Searching among crystals that contain titanium for a prescribed density of states near the Fermi level

Using r2SCAN in GPAW 26.7.0, we calculate the density of states near the Fermi level of 9 crystals that contain titanium in sequence until one reaches 0.33 states/eV per atom within 0.03 states/eV per atom.

The candidates and their mean nearest-neighbour distance, as obtained in earlier calculations, are:

| candidate | structure | mean nearest-neighbour distance (Å) |
|---|---|---|
| TiWCN | R3m | 2.129 |
| TiVSi4 | F222 | 2.491 |
| Ti5Se3S | Cm | 2.535 |
| Ti2SiGe | Pmn2_1 | 2.520 |
| TiTaCu2 | Heusler | 2.667 |
| TiPd | Pmma | 2.726 |
| TiW | R-3m | 2.849 |
| TiTaSi2 | P-6m2 | 2.662 |
| HfTiCN | R3m | 2.205 |

Guided by earlier results for crystals that contain titanium, in which the density of states near the Fermi level is mostly higher where the mean nearest-neighbour distance is larger, the search proceeds accordingly. The first candidate is TiTaCu2, with a density of states near the Fermi level of 1.11 states/eV per atom. Since the value lies above the target, we choose TiWCN, a crystal with a smaller mean nearest-neighbour distance (2.129 Å). It returns 0.32 states/eV per atom. After two runs, this crystal is identified as the one sought.